# Finding a crystal with a wanted longitudinal speed of sound among crystals of two elements

Target: a longitudinal speed of sound of 10.138 km/s, within 0.300 km/s, among 13 crystals of two elements. Candidates are computed one by one using vdW-DF-cx in VASP 6.6.1.

The table lists the mean nearest-neighbour distance of each candidate, taken from earlier calculations.

```
candidate	structure	mean nearest-neighbour distance (Å)
GaSb	zinc blende	2.655
MoSb	CsCl type	2.853
VC	rock salt	2.068
GaN	zinc blende	1.951
GaP	zinc blende	2.360
NbC	rock salt	2.242
NaIn3	Cu3Au type	3.289
LaIn3	Cu3Au type	3.336
SnC7	P-43m	1.715
BaAl2	cubic Laves	3.151
GaAs	zinc blende	2.459
FeMo	CsCl type	2.574
LaAl2	cubic Laves	3.024
```

Among crystals of two elements, a larger mean nearest-neighbour distance has mostly gone with a lower longitudinal speed of sound in earlier results. The choice follows this. Starting with GaP, the longitudinal speed of sound comes out as 6.078 km/s. Below the target, hence GaN next, whose mean nearest-neighbour distance of 1.951 Å is smaller. Result: 7.321 km/s. Since the value is too low, we pick SnC7 with its smaller mean nearest-neighbour distance (1.715 Å) and obtain 10.073 km/s. That matches 10.138 km/s within tolerance, and this crystal is the one looked for, found after three runs.